Finding a crystal with a target linear thermal expansion coefficient at 300 K among crystals of space group R-3m

Our target is a linear thermal expansion coefficient at 300 K of 6.54 ×10⁻⁶/K, with a tolerance of 0.60 ×10⁻⁶/K, somewhere among 10 crystals of space group R-3m. We calculate the candidates one by one with PBEsol in Quantum ESPRESSO 7.5. Earlier calculations give the bulk modulus of each candidate, listed in the table below.

| candidate | bulk modulus (GPa) |
|---|---|
| Ca2PI | 37 |
| RbLaO2 | 72 |
| LiYSe2 | 46 |
| Ti2NbB6 | 279 |
| LiYS2 | 52 |
| LiYTe2 | 36 |
| TaV2B6 | 302 |
| InAgO2 | 125 |
| ZrV2B6 | 271 |
| TiNb2B6 | 292 |

Among crystals of space group R-3m, a higher bulk modulus has mostly gone with a smaller linear thermal expansion coefficient at 300 K in earlier results, and the search uses this to choose the next candidate.

For the first candidate, RbLaO2, the calculation gives 13.62 ×10⁻⁶/K. The target lies below this result, so the search continues with InAgO2, which has a higher bulk modulus of 125 GPa. It yields 6.93 ×10⁻⁶/K. That settles it after two runs: this crystal is the one we were looking for.